Among 12 crystals of space group I4/mmm, the search is for a crystal with a density of 8.6 g/cm³, within 0.2 g/cm³, and the candidates are taken one by one and calculated with r2SCAN+rVV10 using the unnamed code. The mean atomic mass of each candidate is already known and is listed in the table below.

| candidate | mean atomic mass (u) |
|---|---|
| Li5BrCl4 | 25.6 |
| InAg3 | 109.6 |
| SrLi2Nb2O7 | 33.3 |
| Ba4TaNbAl2O12 | 53.5 |
| CuAg3 | 96.8 |
| CsAuO | 115.3 |
| LiCd2P2 | 58.7 |
| LiNi8 | 52.9 |
| In2FeF4 | 51.6 |
| YRh2Ge2 | 88.0 |
| Cd2Sn2PbS5 | 83.0 |
| ZnPb2Cl6 | 76.9 |

The choice of candidates is guided by earlier results for crystals of space group I4/mmm, in which the density is mostly higher where the mean atomic mass is higher. The search begins with CuAg3, whose density comes out as 10.3 g/cm³. Since this is too high, a crystal with a lower mean atomic mass is taken next: ZnPb2Cl6, with a mean atomic mass of 76.9 u, which gives 5.4 g/cm³. Drawing a straight line through the two most recent results places the target near a mean atomic mass of 89.9 u, so YRh2Ge2, the closest of those left at 88.0 u, is calculated next and yields 8.5 g/cm³. The search therefore ends with this crystal, which matches the target of 8.6 g/cm³ after three runs.